For Ni3Ge (Cu3Au type), the thickness of a film with (111) faces is sought at which the density of states near the Fermi level equals 1.131 states/eV per atom to within 0.020 states/eV per atom. The runs were made in GPAW with PBEsol. Only the settings 4.1, 6.1, 8.1 and 10.2 Å are available for the runs.

A first run was made at 6.1 Å, giving 1.280 states/eV per atom. The result is too high. Since one run does not show which way to go, a second run was made at 8.1 Å, giving 1.257 states/eV per atom. The direction of the last step was correct, but it did not go far enough. At 10.2 Å, further on, 1.125 states/eV per atom was obtained. The result lies within the tolerance of the target, and no further runs are made. In total, three runs were required.